Calculations with SevenNet-0 in SevenNet are used to find, among 12 crystals that contain indium, one whose elastic constant C33 equals 118 GPa within 9 GPa. One candidate is calculated at a time. Each candidate's formation energy has already been calculated. The values are given in the table below.

| candidate | formation energy (eV/atom) |
|---|---|
| Sc2GaInSe6 (R3) | -1.0153 |
| In7Ni4Sb (R3m) | -0.1687 |
| GaIn5As2N4 (P31m) | 0.1225 |
| Sc2AlInN4 (P4/mmm) | -1.1055 |
| In2Co3 (P-3m1) | 0.1950 |
| Ba2NbInO6 (P4/mmm) | -2.5424 |
| Y3InN4 (R-3m) | -1.2265 |
| Sc3InN4 (P4/mmm) | -1.4037 |
| In2Co2NiAu (P3m1) | 0.0891 |
| AlIn2Bi3 (P3m1) | 0.0393 |
| Al2Ga3InP6 (P3m1) | -0.4513 |
| In2Cd3O6 (R3m) | -1.2676 |

For crystals that contain indium, earlier results indicate that formation energy and elastic constant C33 mostly move in opposite directions. Candidates with a higher formation energy are therefore expected to have a lower elastic constant C33. Calculated first, AlIn2Bi3 has an elastic constant C33 of 48 GPa. Too low, so the search moves to a lower formation energy. Al2Ga3InP6, with -0.4513 eV/atom, gives 120 GPa. With this result the target of 118 GPa is met within the tolerance, and this crystal is therefore the answer.